Which biaxial strain in the (110) plane gives SrF2 (fluorite) a density of 4.307 g/cm³, within 0.008 g/cm³, is the question here, and calculations with PBE+D3(BJ) in SIESTA 5.4.2 settle it. Runs are available at -1.6, -0.8, 0, +0.8 and +1.6 % and at no other settings.

At +1.6 %, the first calculation yields 4.209 g/cm³. The value so far is too low. Since stretching a crystal usually lowers its density, the search moves to +0.8 %, which gives 4.246 g/cm³.

Drawing a straight line through the two latest results puts the target near -0.52 %. At -0.8 %, the closest setting on offer, the result is 4.323 g/cm³. The results at -0.8 % and +0.8 % fall on either side of the target. A run at 0 %, in between, gives 4.283 g/cm³. Between the adjacent settings -0.8 % and 0 %, the result passes through 4.307 g/cm³, but neither setting comes within the tolerance. Of the two, -0.8 % lies closer, giving 4.323 g/cm³. Interpolating linearly, the target corresponds to roughly -0.48 %.